The task is to find, among 11 crystals that contain magnesium, a crystal whose effective electron mass is 0.22 mₑ, to within 0.01 mₑ. Each candidate is calculated in turn with PBEsol in VASP 6.6.1.

Each candidate's minimum direct gap has been calculated before, and the values are summarised below.

| candidate | minimum direct gap (eV) |
|---|---|
| SrMg2N2 (P4mm) | 1.37 |
| Mg3BeO4 (I-42m) | 3.90 |
| Mg2RuH6 (Fm-3m) | 2.98 |
| Mg4ZrSi2SnN8 (P1) | 2.83 |
| CaMg2Sb2 (P-3m1) | 1.36 |
| MgZn4O5 (I-4m2) | 0.99 |
| Mg3In2GeO8 (Cm) | 1.95 |
| Mg3ZnO4 (C2/m) | 3.63 |
| MgO (P4_2/mnm) | 3.38 |
| Mg2AsN3 (Cmc2_1) | 2.73 |
| MgPb2TeSe2 (P-3m1) | 0.73 |

In earlier results for crystals that contain magnesium, the minimum direct gap and the effective electron mass have mostly risen together, so that a larger minimum direct gap usually means a larger effective electron mass. We follow this pattern when choosing the next candidate.

Our first choice is Mg4ZrSi2SnN8, and its effective electron mass turns out to be 0.35 mₑ. This is too high, so a crystal with a smaller minimum direct gap comes next: Mg3In2GeO8, with 1.95 eV. It gives 0.27 mₑ. Joining the last two results with a straight line points to a minimum direct gap near 1.40 eV. The closest remaining candidate is SrMg2N2, at 1.37 eV, which yields 0.22 mₑ. That is close enough to 0.22 mₑ, and the search ends with this crystal.